### Finding the isotropic strain that gives PbSe (rock salt) a chosen band gap

We want to find the isotropic strain at which PbSe (rock salt) has a band gap of 0.26 eV, within 0.02 eV. To find it, we use calculations with PBE, carried out in the unnamed code. Calculations are available only at the following settings: -3.35, -3.29, -1.99, -1.37, 0, +0.29, +0.69 and +2 %.

A first run at 0 % yields 0.44 eV. This is too high, and a single run does not show which way to go. So a second run is made at +0.29 %. It gives 0.47 eV. A straight line through the last two runs reaches the target at about -1.740 %. The nearest available setting is -1.99 %, which gives 0.25 eV. With this, the target of 0.26 eV is met within the tolerance, and the search is complete.